Sought is the one among 13 crystals that contain indium whose volume per atom equals 26.876 Å³ within 0.500 Å³. Each candidate is calculated in turn with r2SCAN using the unnamed code.

For each candidate, the table gives the known mean atomic mass.

```
candidate,structure,mean atomic mass (u)
La2GaInNi8,P-6m2,78
In2HgTe4,Ama2,134
InAgS2,Pna2_1,72
AlInAsN,Pmm2,58
In2Ge3O6,I4/mmm,49
Y2Al5In,I4/mmm,53
AlInSn4P2,P-6m2,85
In3Sn,Cmmm,116
Sc3InN4,C2/c,38
InN,wurtzite,64
In8NiAg3,P422,108
In4Ni5Cu2Ag2Pd3,Cm,88
Sr2NbInO6,Fm-3m,48
```

Since earlier results for crystals that contain indium show a larger volume per atom mostly where the mean atomic mass is higher, the candidates are chosen with this in mind. A first calculation, for AlInAsN, yields a volume per atom of 18.240 Å³. The next candidate, In4Ni5Cu2Ag2Pd3, has a higher mean atomic mass (88 u), as the last result was too low. It gives 14.580 Å³. With In4Ni5Cu2Ag2Pd3, the result moved away from the target, so factors other than the mean atomic mass play a part. The search goes on. For In2HgTe4, chosen for its higher mean atomic mass of 134 u after a result that was too low, the calculation gives 36.389 Å³. A straight line through the last two results puts the target at a mean atomic mass of about 114 u. Of the candidates left, In3Sn comes nearest (116 u), and it gives 26.638 Å³. That is close enough to 26.876 Å³, so the search stops after four runs.